Which of 9 crystals of space group Pm has a minimum direct gap of 1.308 eV, within 0.090 eV? The minimum direct gap is calculated for one candidate at a time with PBEsol in VASP. The volume per atom of each candidate is known from earlier calculations and is listed in the following table.

| candidate | volume per atom (Å³) |
|---|---|
| BaCaZr2O6 | 14.415 |
| Ga7BN8 | 10.533 |
| Al2Ga2As3P | 22.150 |
| YbYH2O4 | 10.430 |
| TaNbAs2O10 | 11.461 |
| ZrMoO5 | 13.535 |
| Hf2SiSnO8 | 11.167 |
| YAl6GaN8 | 11.396 |
| Rb2Se2SN2O3 | 23.783 |

Among crystals of space group Pm, a larger volume per atom has mostly gone together with a smaller minimum direct gap in earlier results, and the choice of candidates is guided by this.

1. Starting with Rb2Se2SN2O3, we obtain a minimum direct gap of 1.178 eV.
2. The result lies below the target. Moving to a smaller volume per atom, we calculate Al2Ga2As3P (volume per atom 22.150 Å³) and find 1.292 eV.

The search thus ends with this crystal, which meets the target within the tolerance.